The target is a maximum zone-centre phonon frequency without LO shift of 430.10 cm⁻¹, within 20.00 cm⁻¹. There are 14 crystals of space group P-43m to choose from. Each is calculated in turn with PET-OMAD-S in UPET. The table below shows the bulk modulus for each candidate. The values come from earlier calculations.

| candidate | bulk modulus (GPa) |
|---|---|
| Hg4TeSe3 | 47.3 |
| Al4SbAs3 | 62.1 |
| Al4PN3 | 157.5 |
| Mg4SnN4 | 116.3 |
| In4PN3 | 107.2 |
| AlGa3P4 | 79.5 |
| Na2Zn3Te4 | 31.8 |
| Ge3C5 | 219.6 |
| SiSn3C4 | 147.6 |
| Mg3Cu3As4 | 69.0 |
| SrLi3GaTe4 | 30.9 |
| Ga4PN3 | 141.1 |
| AlIn3Sb4 | 41.9 |
| GaAl3As4 | 66.3 |

Earlier results for crystals of space group P-43m show a trend. Those with a higher bulk modulus mostly have a higher maximum zone-centre phonon frequency without LO shift. We use this to guide the choice.

For Ge3C5, the first candidate, the calculated maximum zone-centre phonon frequency without LO shift is 850.40 cm⁻¹. Too high. A crystal with a lower bulk modulus is next. AlGa3P4 has 79.5 GPa and gives 419.90 cm⁻¹. This matches the target of 430.10 cm⁻¹. The search stops with this crystal.